Picking out one of the crystals that contain aluminium by its band gap

Which of these 9 crystals that contain aluminium has a band gap of 0.73 eV, within 0.10 eV? I calculated the band gap one candidate at a time with PBE in CP2K.

From earlier calculations, the mean nearest-neighbour distance of each candidate is already known:

```
candidate,mean nearest-neighbour distance (Å)
YAlSi2O7 (C2),1.714
LiAlS2 (Pmmm),2.385
AlGaB2As4 (Pmm2),2.290
AlGaIn2Sb4 (Cm),2.747
TaAlPb2O6 (P4/mmm),2.116
AlN (zinc blende),1.905
Al3Cu (Cu3Au type),2.778
Al2GaN3 (I-4m2),1.916
AlGa2In3Sb6 (P1),2.741
```

Earlier results for crystals that contain aluminium show that those with a larger mean nearest-neighbour distance mostly have a smaller band gap. That guides which candidate to try. Starting with AlGaIn2Sb4, the calculated band gap is 0.00 eV. Too low. Going to a smaller mean nearest-neighbour distance, I picked AlGa2In3Sb6 (2.741 Å), which gives 0.00 eV. The result is below the target, so the next candidate should have a smaller mean nearest-neighbour distance. LiAlS2 has 2.385 Å and comes out at 0.79 eV. This crystal fits the target of 0.73 eV. The search ends here.